This search goes through 11 films that contain tellurium to find one with a surface energy of 0.34 J/m², within 0.02 J/m². The surface energy is calculated for one candidate at a time, using SevenNet-l3i5+D3(BJ) in SevenNet.

The table below lists the mean nearest-neighbour distance for each candidate, as found in earlier calculations.

| candidate | crystal structure | film | mean nearest-neighbour distance (Å) |
|---|---|---|---|
| ZnCd3Te4(010) | Cm | 11.3 Å | 2.726 |
| ReTeS(001) | F-43m | 15.0 Å | 2.473 |
| Mg5TeSe3S(100) | Imm2 | 8.6 Å | 2.510 |
| BeCdHgTe3(11-20) | P3m1 | 6.7 Å | 2.600 |
| Mg5TeS4(100) | I-4m2 | 6.2 Å | 2.430 |
| Sb4Te3Se3(010) | C2/m | 6.2 Å | 2.739 |
| BaLiTeF(100) | P4/nmm | 8.9 Å | 2.611 |
| ZnTe(10-10) | P6_3mc | 8.7 Å | 2.558 |
| CdTe(110) | zinc blende | 9.3 Å | 2.788 |
| Mg4TeSe3(010) | Cm | 6.4 Å | 2.544 |
| Zn5TeSe2S2(100) | I-4m2 | 6.1 Å | 2.374 |

Among films that contain tellurium, a larger mean nearest-neighbour distance has mostly gone together with a lower surface energy in earlier results, which helps guide the choice here. The first candidate is ZnTe(10-10), and its surface energy comes out as 0.64 J/m². To bring the value down, we choose a crystal with a larger mean nearest-neighbour distance, namely CdTe(110) (2.788 Å). The result is 0.34 J/m². So this crystal matches within the tolerance, and the search stops here.